From a set of 10 crystals that contain oxygen, a crystal with a volume per atom of 15.010 Å³ (tolerance 0.300 Å³) is sought. The calculations are carried out with PBEsol in VASP 6.6.1, for one candidate at a time.

The mean atomic mass of each candidate is already known and is listed below.

```
candidate       structure  mean atomic mass (u)
Ag2HgSiSe3O            Cm                 87.17
LaAlGa2O6              R3                 40.13
Y3AlSi6N8O6            Cm                 27.93
Sr2RuSnO6           Fm-3m                 49.10
La3Sc2TiO9           Cmmm                 46.57
InAgO                C2/m                 79.56
Sn2O3              P2_1/c                 57.08
Ba2CdO3              C2/c                 72.51
Ba2Zr3HfSn2O12         Cm                 57.81
Zn2CuO3                Cm                 40.38
```

In earlier results for crystals that contain oxygen, those with a higher mean atomic mass have, for the most part, a larger volume per atom. The selection of candidates takes this into account.

The initial calculation, for Ba2CdO3, returns 18.772 Å³. That is too high, so the next candidate has a lower mean atomic mass: Sn2O3, at 57.08 u. It gives 13.886 Å³. Linear estimation from the two latest results points to a mean atomic mass near 60.63 u. The remaining candidate closest to this is Ba2Zr3HfSn2O12 (57.81 u), for which the result is 14.475 Å³. The search ends here without a match. Judging by the results obtained so far and by the rule that guided the search, the crystal sought should have a mean atomic mass between 57.81 u and 72.51 u, yet none of the candidates not yet computed falls within that interval. The closest value found was that of Ba2Zr3HfSn2O12, at 14.475 Å³.